### Matching a chosen volume per atom among crystals that contain selenium: a worked exercise

Problem: which of 14 crystals that contain selenium has a volume per atom of 26.16 Å³, within 0.40 Å³? We calculate the volume per atom one candidate at a time, with PET-MAD-S 1.6+D3(BJ) in UPET 0.3.1.

Each candidate's mean atomic mass is given below. These values are known before the search begins.

```
candidate           mean atomic mass (u)
Hf3TiSe4S4 (P3m1)                  85.62
Ga8Te2Se3S3 (P3m1)                 71.63
Zn3HgTe2Se2 (Pmm2)                101.23
BiSbTe2Se (R3m)                   132.98
GeSn3Se8 (P2/m)                    88.38
MoSeS (Cm)                         68.99
Mg2HgTe2Se (Imm2)                  97.23
Zn4CdSe4S (Imm2)                   72.19
In2Se3 (P6_1)                      93.31
Ga4Te2SeS (P3m1)                   80.64
WMo3Se8 (P-6m2)                    91.95
Ga3InSe3S (P3m1)                   74.12
GaInAg2Se4 (I-4)                   89.52
Hf2Se3S3 (Pm)                      86.26
```

Earlier results give us a guide for crystals that contain selenium. The mean atomic mass and the volume per atom mostly rise together in them. So a higher mean atomic mass points to a larger volume per atom.

A first calculation for Zn4CdSe4S yields a volume per atom of 22.79 Å³.

That value is too low. A higher mean atomic mass should help, so we try Hf2Se3S3 (86.26 u). The result is 21.91 Å³.

This is unexpected. The result for Hf2Se3S3 is further from the target, although its mean atomic mass pointed the other way. Other factors besides the mean atomic mass must matter. We carry on. We are below the target. We therefore move to a higher mean atomic mass. The candidate Zn3HgTe2Se2 has 101.23 u and gives 26.68 Å³.

From the last two points, a straight line predicts a mean atomic mass of roughly 99.60 u. The nearest remaining crystal is Mg2HgTe2Se, with 97.23 u. It yields 31.44 Å³.

The rule of thumb fails for Mg2HgTe2Se. Its result lies further from the target. The mean atomic mass is only a rough guide, and we continue. We are above the target. We therefore move to a lower mean atomic mass. The candidate GeSn3Se8 has 88.38 u and gives 25.26 Å³.

A linear estimate from the last two results suggests a mean atomic mass of about 89.67 u. Among those left, GaInAg2Se4 is nearest, at 89.52 u. Its result is 25.92 Å³.

The result agrees with the target 26.16 Å³ within the tolerance. The search ends with this crystal after six runs.